The task is to determine the strain along [001] under uniaxial stress at which the band gap of CaF2 (fluorite) reaches 7.132 eV, within 0.005 eV. This is addressed by calculations with PBE+D3 in CP2K. Calculations are available only at the following settings: 0, +0.5, +1 and +1.5 %.

The starting point is 0 %. The result there is 7.189 eV.

The opening run was placed at the end of the range and returned a value above the target. This leaves candidate settings on one side only. The run at +0.5 % follows and yields 7.160 eV.

From a straight line through the previous two points, the target should be reached at roughly +0.98 %. The next run, at +1 %, gives 7.129 eV.

The result is close enough to the target, and the search stops after three runs.